The task is set for CeNiSi2 (Cmcm). At which biaxial strain in the (001) plane does its density of states near the Fermi level come to 0.811 states/eV per atom, within 0.006 states/eV per atom? Calculations with r2SCAN in VASP 6.6.1 are used to answer this. Relaxation of the structures was done beforehand, with PBE. Available settings: -3, -2, -1 and 0 %. No other settings can be run.

First, 0 % is tried. It gives 0.922 states/eV per atom. Too high a value was returned by the first run. That run had been made at an extreme setting. For this reason the remaining candidates all lie on one side, and -2 % is taken next. The result is 0.842 states/eV per atom. By a linear estimate, about -2.8 % is needed. This is rounded to -3 %. There, 0.807 states/eV per atom is obtained. The tolerance is met, so no further runs are needed.